Screening crystals of space group Cc by longitudinal speed of sound

We look for a crystal with a longitudinal speed of sound of 7.4 km/s within 0.2 km/s among 14 crystals of space group Cc. Each candidate gets its own PBEsol calculation in VASP. We start from the known mean atomic mass of all candidates:

```
candidate  mean atomic mass (u)
AlGaSe3                    66.7
Al3AsP2                    36.3
TiSiN2O                    24.0
ZrSiN2O                    32.7
Mg2SiGeO6                  24.5
MgSiS3                     29.7
SiGeP2O                    35.7
AlInSe3                    75.7
BaSeS                      82.8
Ti2N2O                     27.9
BeCd2Se3                   78.5
GeO2                       34.9
BaPCl                      67.9
Si3GeC2                    30.2
```

We let earlier results guide the choice: for crystals of space group Cc, the longitudinal speed of sound is mostly lower where the mean atomic mass is higher.

1. The first candidate is GeO2, and its longitudinal speed of sound comes out as 3.4 km/s.
2. The value lies below the target, so the next candidate has a lower mean atomic mass: TiSiN2O at 24.0 u, giving 7.7 km/s.
3. A linear estimate from the last two results suggests a mean atomic mass of roughly 24.8 u. The closest remaining candidate is Mg2SiGeO6 (24.5 u), which yields 7.4 km/s.

The result satisfies the target 7.4 km/s, so the search ends here. It takes three runs.